We ask at which biaxial strain in the (0001) plane the effective hole mass of HfSiC2 (P6_3mc) reaches 0.52 mₑ, within 0.01 mₑ, and answer with PBEsol calculations in the unnamed plane-wave code. Runs are available at -1.6, -0.8, 0, +0.8 and +1.6 % and at no other setting.

Our first run uses 0 % and returns 0.36 mₑ. The first value falls below the target, and a single run leaves the direction open. A run at −0.8 % gives 0.30 mₑ.

A straight line through the two latest points meets the target near +2.13 %. At +1.6 %, the closest available setting, we obtain 0.52 mₑ. With this the search reaches 0.52 mₑ within the tolerance and stops.

The table below lists every run described above, in the order we carry them out.

```
strain (%)  hole mass (mₑ)
0                     0.36
−0.8                  0.30
1.6                   0.52
```